We sought the biaxial strain in the (001) plane at which the density of SiC (zinc blende) reaches 3.350 g/cm³, within 0.010 g/cm³, using PBEsol calculations in Quantum ESPRESSO 7.5. Calculations are available only at -3.6, -2.4, -1.2 and 0 %.

The initial run at 0 % resulted in 3.222 g/cm³. So far the result is too low. It is known that stretching a crystal usually lowers its density. The search therefore moves to -2.4 %. There the value is 3.328 g/cm³. The direction was right, but the step too small. We therefore continued to -3.6 % and obtained 3.385 g/cm³. The search ends without a suitable setting. The neighbouring settings -3.6 % and -2.4 % bracket the target of 3.350 g/cm³. Both results lie outside the tolerance. The nearer result is 3.328 g/cm³, obtained at -2.4 %. Linear interpolation places the target at about -2.9 %.